Question: at which biaxial strain in the (010) plane does the density of states near the Fermi level of NbV (Cmmm) reach 1.79 states/eV per atom, within 0.02 states/eV per atom? Answered by calculations with PBE in VASP 6.6.1. Restriction: the setting is limited to -2.4, -1.2, 0, +1.2 and +2.4 %.

The first run is at 0 % and gives 1.62 states/eV per atom. Since the value is too low and one run cannot show the direction, the next run is at +1.2 %. It gives 1.71 states/eV per atom.

The last two runs, joined by a straight line, put the target near +2.3 %. Run at +2.4 %, the closest available: 1.78 states/eV per atom. The target is 1.79 states/eV per atom, and this result is within the tolerance. Total: three runs.